The task: find the uniaxial strain along z that gives PbSe (rock salt) a volume per atom of 28.92 Å³, within 0.04 Å³. We calculate with r2SCAN in the unnamed code. Our data set gives results at -3, -2.5, -2, -1.5, -1, -0.5 and 0 % only.

We start at -1.5 %. The result is 29.03 Å³. Here stretching a crystal usually gives it more volume. Our result is too high, so -2 % is the sensible next step. It yields 28.89 Å³. That is close enough to 28.92 Å³, and we stop here after two runs. Interpolation between the runs puts exactly 28.92 Å³ at about -1.893 %.